To find the isotropic strain at which the energy above the undeformed crystal of MoS2 (P6_3/mmc) is 5 meV/atom, within 1 meV/atom, I ran a series of calculations with PBE+D3(BJ) in the unnamed plane-wave code. Runs are possible only at +0.6, +1.2, +2.4 and +3 %, so that is the set of settings to choose from.

At +3 %, the first calculation came out at 30 meV/atom.
Since the value was too high and the energy rises as the crystal is deformed further, the sensible next step was +1.2 %. It gave 5 meV/atom.
Since this lies within the tolerance, the search was complete after two runs.